The density should be 6.8 g/cm³, within 0.2 g/cm³. Candidates: 10 crystals that contain cobalt, calculated in turn with SevenNet-0 in SevenNet 0.13.0.

The mean atomic mass is already known for every candidate:

```
candidate    structure  mean atomic mass (u)
ZnCo2Ge        Heusler                  64.0
Mn3Al6CoCu2     P4/mmm                  42.7
CoSi         CsCl type                  43.5
TiCoSiGe        Pmn2_1                  51.9
CoNiSiGe        Pmc2_1                  54.6
Co3Ru3WMo        P-6m2                  95.0
Al5Co3Ru2        P-6m2                  51.4
CdCo3N           Pm-3m                  60.6
CoNi2Ge6         P-3m1                  68.0
CoPd              Pmma                  82.7
```

Earlier results for crystals that contain cobalt show that those with a higher mean atomic mass mostly have a higher density. This guides the choice of the next candidate.

The search starts at CoNi2Ge6, which gives a density of 7.2 g/cm³. Too high. ZnCo2Ge, whose mean atomic mass is 64.0 u, is lower in mean atomic mass and gives 9.0 g/cm³. ZnCo2Ge does not follow the trend in mean atomic mass and moves away from the target. Proceeding with the remaining candidates. To bring the value down, CoSi is chosen for its lower mean atomic mass (43.5 u). Result: 6.7 g/cm³. This crystal is the one that was looked for, and the search ends.